## Which of the crystals of space group C2/m has the wanted formation energy

We look for a crystal among 10 crystals of space group C2/m with a formation energy of −0.8076 eV/atom. A result within 0.0400 eV/atom counts. Each candidate is calculated on its own with r2SCAN+D3(BJ) in GPAW 26.7.0.

The mean atomic mass of each candidate is already known. It is listed below.

```
candidate,mean atomic mass (u)
TiSn2S6,53
Ga2Se5,76
Sb4Te3Se3,111
ZrSnSe4,88
ZrSn3Se2S6,66
TaSn3Se8,97
Bi4Te3Se3,146
ZrTi2Te2Se4,84
GeSnSe2S2,69
Mg3Bi2S2Cl8,56
```

Among crystals of space group C2/m, a higher mean atomic mass mostly goes with a higher formation energy. This is known from earlier results. It guided my choice.

1. First we calculate Ga2Se5. It gives −0.4711 eV/atom.
2. This is too high. So we pick a crystal with a lower mean atomic mass: TiSn2S6, with 53 u. It gives −0.8818 eV/atom.
3. The last two results give a linear estimate of about 57 u for the mean atomic mass. Among those left, Mg3Bi2S2Cl8 is nearest, at 56 u. It gives −1.4236 eV/atom.
4. Mg3Bi2S2Cl8 did not behave as expected. Its result is further from the target. This shows that mean atomic mass is not the only factor. We keep searching. Since the result is too low, we look for a higher mean atomic mass. GeSnSe2S2 has 69 u. Its result is −0.3557 eV/atom.
5. A linear estimate from the last two results gives a mean atomic mass of about 63 u. ZrSn3Se2S6 is the closest of the remaining candidates, with 66 u. It gives −0.8182 eV/atom.

This is within the tolerance of the target. So this is the crystal we were looking for.